In2TeC (R3m): adjusting the strain along [0001] under uniaxial stress to set the density

Runs with PBE in CP2K were used to locate the strain along [0001] under uniaxial stress at which the density of In2TeC (R3m) equals 5.943 g/cm³ to within 0.005 g/cm³. We can run the calculations at -0.75, 0, +0.75 and +1.5 % and at no other setting.

A first calculation at 0 % returns 5.909 g/cm³. So far the value is too low. The next setting follows from the fact that stretching a crystal usually lowers its density, which points to −0.75 %. Its result is 5.941 g/cm³. This is close enough to 5.943 g/cm³, and the search ends after two runs.